### Screening crystals that contain hafnium for a target basal-plane Drude plasma energy

Among 14 crystals that contain hafnium, the one with a basal-plane Drude plasma energy of 4.798 eV, within 0.200 eV, was sought by calculating one candidate after another with r2SCAN in the unnamed code. Previous calculations supply the volume per atom for all candidates, listed in the table that follows.

```
candidate          volume per atom (Å³)
ScHf5 (P-62m)                    22.538
ZrHf2C2N (P3m1)                  12.392
Zr2HfCN2 (I4/mmm)                12.216
HfAl3 (I4/mmm)                   17.023
ZrHfAsC (P3m1)                   16.198
HfW2C3 (P-3m1)                   10.959
HfNiRuSi2 (I-4m2)                14.252
Hf2S (P6_3/mmc)                  19.376
HfNbC2 (P-3m1)                   12.492
HfTaNbN3 (I4mm)                  11.095
HfNbN (P3m1)                     14.474
HfTi2CN2 (I4/mmm)                10.560
HfTaC2 (P-3m1)                   12.400
HfTiC (R3m)                      14.739
```

The choice of candidates was guided by a trend seen earlier for crystals that contain hafnium: where the volume per atom is larger, the basal-plane Drude plasma energy is mostly lower.

1. Hf2S is taken first, and its basal-plane Drude plasma energy comes to 2.966 eV.
2. Since the result lies below the target, the next candidate has a smaller volume per atom. It is ZrHfAsC, at 16.198 Å³, and it gives 3.845 eV.
3. A linear estimate based on the last two results suggests a volume per atom of about 12.752 Å³. The nearest remaining candidate is HfNbC2, at 12.492 Å³, with a result of 4.909 eV.

This is the crystal that was sought, and the search ends here.